## Selection of a crystal from crystals that contain barium for a set formation energy

A search was made among 16 crystals that contain barium for a formation energy of -2.52 eV/atom, within 0.07 eV/atom, with each candidate calculated in turn using PBEsol in VASP. Values of the volume per atom for each candidate were available from earlier calculations and are listed in the following table.

```
candidate,structure,volume per atom (Å³)
BaPb3F8,Pm-3m,17.573
Ba3Nb2O8,R-3m,17.201
Ba2ZrPbO6,I4/m,15.014
Ba3PbSe4,Pm-3m,33.549
BaSr2Ru3O9,P4/mmm,12.205
Ba2LaRuO6,P-1,15.307
BaSrMgO3,Imm2,16.302
BaSrZr2O6,Fm-3m,14.430
Ba2LuAg3O6,P4/mmm,16.524
BaHgP,P6_3/mmc,27.136
BaZrHfPbO6,Pmm2,14.353
Ba2SrWO6,R-3,15.603
Ba2Ti3PbO9,Cmm2,12.706
Ba2ZrHfO6,I4/m,14.529
BaCaHf2O6,Pmm2,13.955
BaCaW2O8,I-4,14.819
```

The choice of candidates was guided by earlier results for crystals that contain barium, in which the formation energy was mostly higher where the volume per atom was larger. The first candidate was BaHgP, whose formation energy came out as -0.62 eV/atom. Being too high, the result led to the choice of Ba2Ti3PbO9, a crystal with a smaller volume per atom of 12.706 Å³, which yielded -2.95 eV/atom. A linear estimate based on the last two results gave a volume per atom of about 15.369 Å³. The candidate Ba2LaRuO6, with 15.307 Å³, was closest and resulted in -2.50 eV/atom. With this result the search was complete, as the crystal met the target.